The aim is to find, among 13 crystals of space group I-42m that contain sulfur, one with a formation energy of -0.236 eV/atom within 0.030 eV/atom. Candidates are calculated one after the other with HSE06 in VASP 6.6.1.

The following table lists the mean atomic mass of each candidate, which is already available.

\begin{tabular}{lr}
\hline
candidate & mean atomic mass (u) \\
\hline
CdAu2SnS4 & 94 \\
GaCd2AuS4 & 77 \\
LiMg2GaS4 & 32 \\
Zn2InCuS4 & 55 \\
AlAuHg2S4 & 94 \\
Mg2InCuS4 & 44 \\
NaAlHg2S4 & 72 \\
GaCd2AgS4 & 66 \\
AlGaAg2S4 & 55 \\
Zn2GaAgS4 & 55 \\
InCd2CuS4 & 66 \\
GaCd2CuS4 & 61 \\
Cu2HgSnS4 & 72 \\
\hline
\end{tabular}

Among crystals of space group I-42m that contain sulfur, a higher mean atomic mass has mostly gone with a higher formation energy in earlier results, and the search uses this as a guide.

1. For the first candidate, AlGaAg2S4, the formation energy comes out as -0.725 eV/atom.
2. Being below the target, this calls for a higher mean atomic mass. CdAu2SnS4, at 94 u, gives -0.254 eV/atom.

The target of -0.236 eV/atom is met by CdAu2SnS4, with -0.254 eV/atom. The search took two runs.